For TiO2 (I4_1/amd), the lattice parameter c should reach 9.25 Å, give or take 0.02 Å. The setting varied is the pressure, and each run uses PBE in VASP 6.6.1. Runs are available only at the following settings: 0, 4, 8 and 12 GPa.

At 0 GPa, the starting point, the result is 9.71 Å. So far the result is too high. It is known that pressure usually shortens the lattice parameters, which points the search toward 4 GPa. That run gives 9.56 Å. A linear estimate from the last two runs points to about 12.3 GPa. The run is made at 12 GPa, the nearest available setting, and yields 9.26 Å. The result lies within the tolerance, and the search is finished.